Minimum direct gap of NaAgB2Se4 (I422) as a function of pressure

The minimum direct gap of NaAgB2Se4 (I422) was to be brought to 0.874 eV, within 0.010 eV, by choice of the pressure. The runs used WC in GPAW 26.7.0. The crystal structures had been relaxed with PBEsol beforehand. No runs were possible between or beyond the listed settings, which were 0, 2, 4 and 8 GPa.

The first run, at 0 GPa, gave 1.036 eV.

After the first run at an extreme setting gave a value that was too high, the search was limited to settings on one side. The result for 4 GPa was 0.874 eV. This was within the tolerance, and the search ended after two runs.